# Target ionisation energy of AlInAsP (P3m1): scan over thickness of a film with (11-20) faces

We searched for the thickness of a film with (11-20) faces that brought the ionisation energy of AlInAsP (P3m1) to 5.63 eV, within 0.02 eV, using PBE calculations in GPAW. Runs were limited to 4.1, 6.2, 8.2 and 10.3 Å, and the answer was sought among these settings only.

A first run was made at 8.2 Å. It gave 5.37 eV.

This came out too low, but one run alone did not show the direction, so a second run followed at 10.3 Å, giving 5.22 eV.

That moved away from the target, and we turned to the other side with a run at 6.2 Å, which gave 5.39 eV.

That moved toward the target without reaching it, and we continued to 4.1 Å, which gave 5.62 eV.

That met the target: at 4.1 Å, the result was 5.62 eV, after four runs in total.